Finding the thickness of a film with (001) faces that gives Co (fcc) a desired density of states near the Fermi level

At which thickness of a film with (001) faces does the density of states near the Fermi level of Co (fcc) come to 1.16 states/eV per atom, within 0.01 states/eV per atom? We settle this by calculations with PBEsol in the unnamed code. Calculations are available only at the following settings: 3.5, 8.7, 13.9 and 19.1 Å.

A first calculation at 3.5 Å yields 1.23 states/eV per atom.

Starting at the limit of the range, the first run gave too high a value. The remaining settings all lie on one side of it. Of these, 13.9 Å comes next. Its run gives 1.14 states/eV per atom.

With the target enclosed by the results at 3.5 Å and 13.9 Å, we choose 8.7 Å between them and obtain 1.16 states/eV per atom.

Since this agrees with 1.16 states/eV per atom within the tolerance, the search is complete after three runs.